Using PET-OMAD-S in UPET 0.3.1, we searched for the biaxial strain in the (001) plane at which the volume per atom of NbAs (I4_1md) equalled 16.93 Å³ within 0.03 Å³. Calculations were limited to the settings -2, -1, 0, +1 and +2 %.

The search started with a run at 0 %, which gave 17.20 Å³.

The result so far was too high. Since stretching a crystal usually gives it more volume, the next run used −2 %, which gave 16.93 Å³. The value was within the tolerance of the target, which ended the search.